### Crystals that contain scandium: looking for a chosen band gap

Here the task is to find, among 11 crystals that contain scandium, a crystal whose band gap is 1.4 eV, with a tolerance of 0.1 eV. Each candidate is calculated separately with PBEsol, running VASP. I start from the mean nearest-neighbour distance of the candidates, which is known from earlier calculations:

```
candidate,structure,mean nearest-neighbour distance (Å)
Sc3GaO,Pm-3m,2.332
YSc3Ga3In2N9,P31m,2.177
LaScP2,P4/mmm,2.818
ScNbGe4,I422,2.728
YScIn2N4,Pmm2,2.294
Sc2Al5InO12,R3,1.907
NaScZr2O6,P4/mmm,2.173
Sc5AlN6,P4/mmm,2.149
Sc2TaNbO8,Cm,1.933
RbScH8N4,P4/n,1.243
Sc3AlN4,P2_1/m,2.160
```

Earlier results tell me that, for crystals that contain scandium, the band gap mostly goes down when the mean nearest-neighbour distance goes up. This guides which candidate I try next.

1. To begin, I calculate Sc2TaNbO8 and obtain a band gap of 3.3 eV.
2. Too high, then. I move to YScIn2N4, whose mean nearest-neighbour distance is larger at 2.294 Å, and get 1.4 eV.

That meets the target 1.4 eV within the tolerance, so the search ends with this crystal.